### Search for the strain along [11-20] under uniaxial stress that yields a target volume per atom in ZnS (wurtzite)

This search addresses the strain along [11-20] under uniaxial stress at which ZnS (wurtzite) attains a volume per atom of 19.77 Å³ (tolerance 0.01 Å³), using LAMMPS 22 Jul 2025 at the Stillinger-Weber level. The accessible settings were limited to -1.2, 0, +1.2 and +2.4 %, and no intermediate values were considered.

An initial run at 0 % yields 19.75 Å³. +2.4 % was tried next, because the value so far was too low and stretching a crystal usually gives it more volume. It gave 19.88 Å³. The target is bracketed by the runs at 0 % and +2.4 %. An intermediate setting, +1.2 %, gives 19.81 Å³. No setting meets the tolerance. The neighbouring settings 0 % and +1.2 % give results either side of the target of 19.77 Å³, but neither lies close enough. The nearer is 0 %, with 19.75 Å³, and a straight line between the two results reaches 19.77 Å³ at about +0.4 %.

The runs are summarized below in chronological order.

| strain (%) | volume per atom (Å³) |
|---|---|
| 0 | 19.75 |
| 2.4 | 19.88 |
| 1.2 | 19.81 |